This section searches 9 crystals of space group P-6m2 for one with a shear modulus of 69.60 GPa, within 1.00 GPa, calculating one candidate at a time with PET-OMat-S+D3(BJ) in UPET. Listed below is the mean nearest-neighbour distance for each candidate, as found in earlier calculations.

| candidate | mean nearest-neighbour distance (Å) |
|---|---|
| WMoTe2Se2 | 2.63 |
| Cs2V2I3Br3 | 2.96 |
| Ga2TeS | 2.48 |
| In2TeSe | 2.75 |
| Ca3Se2S | 2.89 |
| Ba3Se2S | 3.25 |
| W2Te3Se | 2.68 |
| W2TeSe3 | 2.58 |
| Sc5GaN6 | 2.12 |

In earlier results for crystals of space group P-6m2, those with a larger mean nearest-neighbour distance were mostly the ones with a lower shear modulus. This is used to pick the next candidate. Starting with W2TeSe3, the calculation gives 36.43 GPa. For Sc5GaN6, chosen for its smaller mean nearest-neighbour distance of 2.12 Å after a result that was too low, the calculation gives 70.12 GPa. The target of 69.60 GPa is met within the tolerance by this crystal, and no further candidates are needed.